### A prescribed maximum atomic spin moment for Fe (I4/mmm) and the biaxial strain in the (100) plane required to reach it

For Fe (I4/mmm), the biaxial strain in the (100) plane is sought at which the maximum atomic spin moment amounts to 1.412 μB, with a tolerance of 0.010 μB. Calculations with PBEsol in FLEUR serve to find it. Relaxation of the crystal structures had been carried out with PBE before the present calculations were made. The settings open to calculation are restricted to -3, -2, -1 and 0 %.

The search is begun at 0 %, where 1.496 μB is obtained. A value that is too high was obtained in the first run, which used the end point of the range of settings. The remaining settings all lie on one side of it, and -1 % is taken next. It gives 1.417 μB. This is within the tolerance, and the search ends.